### Searching among crystals of space group P2/c that contain oxygen for a prescribed refractive index

To identify, among 10 crystals of space group P2/c that contain oxygen, a crystal with a refractive index of 2.336 to within 0.007, PBEsol calculations in VASP are carried out for one candidate after another. From earlier work, the band gap is available for each of the candidates, and is collected in the following table.

```
candidate,band gap (eV)
NbInO4,3.220
NbBiO4,2.219
HfTiO4,2.850
LuNbO4,3.338
MgWO4,3.309
LuTaO4,3.983
YTaO4,3.969
TaAlO4,3.623
ZnWO4,2.794
ScTaO4,4.075
```

In earlier results for crystals of space group P2/c that contain oxygen, the band gaps and refractive indices have mostly moved in opposite directions, a larger band gap usually meaning a lower refractive index. The selection follows this pattern.

The first candidate is TaAlO4, whose refractive index comes out at 2.155.

Being too low, the result points towards a smaller band gap. The choice falls on HfTiO4 (2.850 eV), which gives 2.293.

On a linear estimate from the last two results, the target corresponds to a band gap of roughly 2.609 eV. The closest remaining candidate is ZnWO4, at 2.794 eV, which yields 2.337.

This is the crystal that was sought, and the search ends after three runs.